Suppose we need Nb2W (I4/mmm) with a mean nearest-neighbour distance of 2.7446 Å, within 0.0030 Å. Which thickness of a film with (001) faces achieves this? Calculations with PBEsol in the unnamed plane-wave code will tell. Calculations are available only at the following settings: 4.9, 9.7, 14.6 and 19.4 Å.

A first calculation at 9.7 Å returns 2.7310 Å.

One run cannot show whether to increase or decrease the setting, and the value is too low. At 19.4 Å we obtain 2.7491 Å.

With the target between the values for 9.7 Å and 19.4 Å, we choose 14.6 Å in between and find 2.7428 Å.

With this result inside the tolerance, the search ends after three runs.